Selecting from crystals of space group Pm-3m by elastic constant C12

The target is an elastic constant C12 of 85.57 GPa, within 5.00 GPa. The candidates are 11 crystals of space group Pm-3m. Each is calculated in turn with PET-OMat-S in UPET 0.3.1. The mean nearest-neighbour distances below are taken from earlier calculations, one per candidate.

```
candidate  mean nearest-neighbour distance (Å)
ZnIr3N                                    2.21
Zn4TeSe3                                  2.75
ScTi3N4                                   2.16
K3TeF                                     2.89
La3InB                                    2.89
LiNi3C                                    2.02
Mn4P                                      2.38
GaCo3N                                    2.03
Ti3CoSi8                                  2.34
Zr4Se3S                                   2.71
MgMn3C                                    2.11
```

For crystals of space group Pm-3m, mean nearest-neighbour distances and elastic constants C12 mostly move in opposite directions in earlier results. So a larger mean nearest-neighbour distance points to a lower elastic constant C12. The choice follows this rule.

1. We start with Zr4Se3S. The result is 42.38 GPa.
2. The value falls short of the target. We pick a smaller mean nearest-neighbour distance. Mn4P has 2.38 Å and yields -0.32 GPa.
3. The value for Mn4P moved further from the target. The tendency with mean nearest-neighbour distance does not hold here. The search proceeds. With the result below the target, I go to a smaller mean nearest-neighbour distance and calculate LiNi3C (2.02 Å). It gives 83.01 GPa.

This crystal fits. The search is complete after three runs.